This search aims to find the biaxial strain in the (001) plane at which CsCaI2Br (Pmmm) attains a mean nearest-neighbour distance of 3.154 Å, to within 0.003 Å, using PBEsol calculations in VASP 6.6.1. Because the runs could be performed only at -2, -1, 0, +1 and +2 %, the search for the wanted value is restricted to these settings.

At 0 %, the initial run gives 3.172 Å. The value so far was too high. Because stretching a crystal usually moves its atoms apart, the next run used −2 %, which gave 3.138 Å. Following a linear estimate of about −1.1 % from the last two runs, we take the closest available setting, −1 %, which gives 3.155 Å. The result falls within the tolerance, which ends the search after three runs.